At which share of O replaced by Se does the lattice parameter a of Li2O (antifluorite) attain 5.669 Å, within a tolerance of 0.070 Å? This question is addressed by PBEsol calculations in Quantum ESPRESSO. The available runs are restricted to settings of 0, 25, 75 and 100 %.

The first run, at 100 %, gives 5.938 Å. A result that is too high at the outermost setting leaves only one direction open. The subsequent run therefore used 25 %, for which the value was 4.973 Å. A linear estimate based on the last two runs places the target near 79 %. The closest available setting is 75 %, which yields 5.625 Å. This falls within the tolerance, and the search is accordingly concluded.